Band gap as a selection criterion for crystals that contain selenium

This entry seeks a crystal with a band gap of 3.056 eV, within 0.080 eV, among 9 crystals that contain selenium. Each candidate is calculated in turn with G0W0@PBEsol, using VASP. All structures used here had first been relaxed with r2SCAN+D3(BJ). The known mean atomic masses of the candidates are as follows.

```
candidate         mean atomic mass (u)
GaSe (R3m)                       74.35
ZrSeS (P6_3mc)                   67.42
W4TeSe3S4 (Pm)                  102.34
SiSe2 (Ibam)                     62.01
Ga3InSe3S (P3m1)                 74.12
Mo4TeSe3S4 (Pm)                  73.05
H3SeC4 (P2_1/c)                  16.25
GaInSeS (R3m)                    73.89
In4Se3S (P3m1)                   91.03
```

For crystals that contain selenium, earlier calculations indicate that the band gap is mostly smaller where the mean atomic mass is higher. The selection of candidates follows this trend.

The first candidate is ZrSeS, with a band gap of 1.380 eV. The result falls short of the target. The next candidate is therefore H3SeC4, whose mean atomic mass is lower at 16.25 u, and it yields 3.930 eV. The result exceeds the target. The next candidate is therefore SiSe2, whose mean atomic mass is higher at 62.01 u, and it yields 3.103 eV. That result is within the tolerance, and this crystal is therefore the one sought.